Target: a uniaxial stress of -0.9 GPa for InP (zinc blende), within 0.2 GPa. Variable: strain along [111] under uniaxial stress. Method: GFN1-xTB in tblite. The available settings are limited to -2.4, -1.2, +1.2 and +2.4 %.

Starting at +1.2 %, the calculation gives 1.0 GPa. More stretching needs more tensile stress. With the value too high, the next run uses -2.4 % and gives -2.0 GPa. By a linear estimate the target lies at about -1.1 %. The next run is at the nearest available setting, -1.2 %: -1.0 GPa. This is within tolerance. The search ends.